Pressure needed for a chosen change in volume per atom in HfTaN2 (P-6m2)

For HfTaN2 (P-6m2), we look for the pressure that brings the change in volume per atom to −2.15 %, to within 0.10 %, using SevenNet-0 calculations in SevenNet. Runs can be done only at 2, 4, 6 and 8 GPa, and at no other settings.

The search opens with a run at 8 GPa. The result is −2.39 %. Run one used an extreme setting, and its value was too low. That leaves settings on one side only, and 6 GPa comes next, giving −1.81 %. No setting hits the target. 6 GPa and 8 GPa are neighbouring settings whose results bracket −2.15 %, but neither is within tolerance. The closer one is 8 GPa, at −2.39 %, and a straight line between the two results crosses −2.15 % at about 7.2 GPa.